### Biaxial strain in the (0001) plane required for a target density in MgZnSeS (P3m1)

Calculations with PBEsol in VASP 6.6.1 are used to find the biaxial strain in the (0001) plane at which MgZnSeS (P3m1) has a density of 3.75 g/cm³, within 0.01 g/cm³. Runs are possible only at the following settings: -1.2, 0, +1.2 and +2.4 %.

A first run is made at 0 % and gives 3.70 g/cm³. Because stretching a crystal usually lowers its density, and the value so far is too low, the search was moved to -1.2 %. A value of 3.75 g/cm³ was found. The tolerance is met, and the search is concluded after two runs.